### Finding the share of Te replaced by Se at which Bi2Te3 (R-3m) reaches a set lattice parameter a

Problem: at which share of Te replaced by Se does the lattice parameter a of Bi2Te3 (R-3m) reach 7.6335 Å, within 0.0200 Å? Calculations with PET-OMat-S+D3(BJ) in UPET 0.3.1 answer this. Runs can be done only at 0, 33.3, 66.7, 83.3 and 100 %.

Run one is made at 83.3 % and gives 7.2493 Å. Too low so far. A second run at 33.3 %, needed to see the direction, gives 7.4459 Å.

Since the last step helped but fell short, 0 % comes next. It gives 7.6209 Å. Since this lies within the tolerance of the target value, no further runs are needed.

Below is a summary of all runs, kept in the order in which they were performed.

| share replaced (%) | a (Å) |
|---|---|
| 83.3 | 7.2493 |
| 33.3 | 7.4459 |
| 0 | 7.6209 |